To identify which of 13 crystals that contain tellurium reaches a mean nearest-neighbour distance of 2.388 Å, within 0.030 Å, the candidates are calculated in turn with SevenNet-l3i5 in SevenNet 0.13.0. The mean atomic mass of each candidate is already known and is listed below.

```json
[
  {"candidate": "Ge3PbTe2SeS", "structure": "Pmm2", "mean atomic mass (u)": 98.9},
  {"candidate": "Si2TeS3", "structure": "C2", "mean atomic mass (u)": 46.7},
  {"candidate": "MgCdTe2", "structure": "P3m1", "mean atomic mass (u)": 98.0},
  {"candidate": "Hg4TeS3", "structure": "I-42m", "mean atomic mass (u)": 128.3},
  {"candidate": "GeSb2Te2Se2", "structure": "R-3m", "mean atomic mass (u)": 104.2},
  {"candidate": "SnTe", "structure": "rock salt", "mean atomic mass (u)": 123.2},
  {"candidate": "FeTe", "structure": "NiAs type", "mean atomic mass (u)": 91.7},
  {"candidate": "Al3GaTeSeS2", "structure": "P1", "mean atomic mass (u)": 52.7},
  {"candidate": "MgTe", "structure": "P6_3mc", "mean atomic mass (u)": 76.0},
  {"candidate": "Ge3SnTe2Se2", "structure": "Pm", "mean atomic mass (u)": 93.7},
  {"candidate": "Zn3Cd2Te2S3", "structure": "R3m", "mean atomic mass (u)": 77.2},
  {"candidate": "MgHgTeSe", "structure": "R3m", "mean atomic mass (u)": 107.9},
  {"candidate": "Li2ZrTeO6", "structure": "R3", "mean atomic mass (u)": 32.9}
]
```

The choice is guided by earlier results for crystals that contain tellurium, in which those with a higher mean atomic mass mostly have a larger mean nearest-neighbour distance. A mean nearest-neighbour distance of 2.631 Å is obtained for the first candidate, Hg4TeS3. As the value is too high, MgHgTeSe is calculated next, its mean atomic mass being lower at 107.9 u. The result is 2.732 Å. With MgHgTeSe, the search moves away from the target despite the rule of thumb, indicating that the mean atomic mass is not all that counts. Further candidates are considered. As the value is too high, MgTe is calculated next, its mean atomic mass being lower at 76.0 u. The result is 2.818 Å. The result for MgTe moved away from the target, against the rule of thumb, so the mean atomic mass is not all that counts. The search is continued. Since the target has been exceeded, Li2ZrTeO6 is chosen for its lower mean atomic mass of 32.9 u, and it gives 1.978 Å. With a straight line through the last two results, the target is placed at a mean atomic mass of about 53.9 u. Of the candidates left, Al3GaTeSeS2 is nearest, at 52.7 u, and the result is 2.381 Å. The target value of 2.388 Å is reached with this crystal, after five runs in total.